**Selecting from crystals of space group I4_1md by maximum zone-centre phonon frequency without LO shift**

We search 13 crystals of space group I4_1md for a maximum zone-centre phonon frequency without LO shift of 158.1 cm⁻¹, within 30.0 cm⁻¹, with one PBEsol calculation in VASP per candidate.

The table lists the bulk modulus of each candidate from previous calculations.

| candidate | bulk modulus (GPa) |
|---|---|
| MoP | 239.42 |
| BaPdTe | 60.39 |
| SrPdTe | 63.48 |
| SiCO4 | 151.80 |
| GeSnO4 | 200.17 |
| LaAlSi | 85.32 |
| NbP | 203.08 |
| CaPdTe | 67.42 |
| MoAs | 204.55 |
| SiGeO4 | 258.91 |
| WP | 261.37 |
| IrSnO4 | 235.48 |
| TaP | 219.98 |

Since earlier results for crystals of space group I4_1md show that a higher bulk modulus mostly goes with a higher maximum zone-centre phonon frequency without LO shift, the choice follows this trend. The first candidate, IrSnO4, gives 762.2 cm⁻¹. The value exceeds the target, so GeSnO4, with a lower bulk modulus of 200.17 GPa, comes next and gives 797.6 cm⁻¹. GeSnO4 moved away from the target despite the rule of thumb, showing that the bulk modulus does not decide alone. The search continues. Being too high, the result calls for a lower bulk modulus. LaAlSi, with 85.32 GPa, gives 426.1 cm⁻¹. A lower bulk modulus should lower the result, so BaPdTe (60.39 GPa) is calculated next, giving 168.1 cm⁻¹. The search therefore ends here, with this crystal as the one sought.